# A crystal with a chosen transverse speed of sound among crystals with the antifluorite structure

Which of 8 crystals with the antifluorite structure has a transverse speed of sound of 3.570 km/s, within 0.090 km/s? We calculate the transverse speed of sound for one candidate at a time, using PBEsol in the unnamed code.

The following table gives the mean nearest-neighbour distance of every candidate, taken from earlier calculations.

```
candidate  mean nearest-neighbour distance (Å)
Al2Au                                    2.600
In2Au                                    2.829
Ga2Pt                                    2.563
Ga2Au                                    2.635
Co2P                                     2.206
Al2Co                                    2.427
Ir2Sb                                    2.598
Cd2Ge                                    2.805
```

Among crystals with the antifluorite structure, a larger mean nearest-neighbour distance mostly goes with a lower transverse speed of sound. This is known from earlier results. It guided my choice.

We start with Co2P. The result is 3.962 km/s.

The value is too high, so the next crystal needs a larger mean nearest-neighbour distance. We try Al2Co (2.427 Å) and get 3.514 km/s.

That matches the target of 3.570 km/s within the tolerance. The search ends with this crystal.